The task was to find the biaxial strain in its plane that brought the electron affinity of SnSb2Te4 (single layer) to 4.14 eV, within 0.02 eV. Calculations were done with PBEsol in VASP 6.6.1. Runs were possible only at -1, 0, +1 and +2 %.

Starting at 0 %, we obtained 4.30 eV.

Too high, with no direction known from one run: the next run was at +1 % and gave 4.45 eV.

A linear estimate from the last two runs put the target near −1.1 %, so we ran at −1 %, the closest setting available. It gave 4.14 eV.

This was within the tolerance, and the search ended after three runs.